This search looks for the pressure that brings the maximum zone-centre phonon frequency without LO shift of Al2Ga (I4/mmm) to 311.77 cm⁻¹, to within 2.00 cm⁻¹, using PBEsol calculations in GPAW 26.7.0. The set of permitted settings is limited to 0, 2.5, 5 and 7.5 GPa.

The first run, at 0 GPa, gives 277.16 cm⁻¹. Only settings on one side of the first run remain, since that run sat at the end of the range and fell below the target. Running 5 GPa gives 310.98 cm⁻¹. That lies within the tolerance, which ends the search.